Strain normal to the plane of MnCoGe (P6_3/mmc) tuned by biaxial strain in the (0001) plane

Goal: a strain normal to the plane of -0.815 % (within 0.200 %) for MnCoGe (P6_3/mmc), to be reached by adjusting the biaxial strain in the (0001) plane. All runs used PET-OMat-S in UPET 0.3.1. Settings available for the runs: -2, -1, +1 and +2 %. Nothing in between could be run.

First run at -1 %: 0.890 %.

The value so far was too high. Since a crystal that is stretched in a plane usually gets thinner across it, the next run used +2 %, on the side this pointed to, and gave -1.339 %.

From a straight line through the last two points, the target lay at about +1.3 %. At +1 %, the nearest available setting, the result was -0.723 %.

The search ended here, since the result was inside the tolerance. Total: three runs.